# Matching a target Fermi velocity in ZrC (rock salt) through the biaxial strain in the (001) plane

At what biaxial strain in the (001) plane does ZrC (rock salt) get a Fermi velocity of 5.529 ×10⁵ m/s, within 0.010 ×10⁵ m/s? Calculations with PBEsol in the unnamed code answer that. Runs were only possible at 0, +0.75, +1.5 and +2.25 %, so the answer is limited to those points.

A first run at 0 % yields 5.633 ×10⁵ m/s. With the first run at the end of the range already too high, the search could only move one way. Running +1.5 % gave 5.464 ×10⁵ m/s. Based on a straight line through the previous two runs, about +0.92 % should do it. Running at +0.75 %, the nearest option, gives 5.529 ×10⁵ m/s. Close enough: the result is within tolerance, and three runs were needed in total.